Calculations with HISS+SOC in the unnamed code are used to find which of 10 crystals that contain selenium has a band gap of 0.423 eV to within 0.040 eV, treating one candidate at a time. Prior to these calculations, the structures had been relaxed with rVV10.

The following table lists the candidates with their previously known mean atomic mass.

```
candidate          mean atomic mass (u)
GeSe (R-3m)                       75.80
Sc2Te2Se (R-3m)                   84.82
HfIn2Se3 (P2_1/m)                107.51
Ga2Te2Se (R-3m)                   94.72
GePb3Se4 (Pm)                    126.26
GaSe (R3m)                        74.35
GePbSe2 (R3m)                    109.44
Ga4TeSe3 (Pm)                     80.43
Ga4Te3Se (Pm)                     92.58
Ga2TeSe (Pm)                      86.50
```

For crystals that contain selenium, the band gap is mostly smaller where the mean atomic mass is higher, according to earlier results. This relation informs the selection.

The search starts with GePbSe2, for which the calculation gives 0.609 eV. The result lies above the target. Moving to a higher mean atomic mass, the next candidate is GePb3Se4 (126.26 u), which gives 0.396 eV. This lies within the tolerance, and the crystal is accordingly the one being looked for.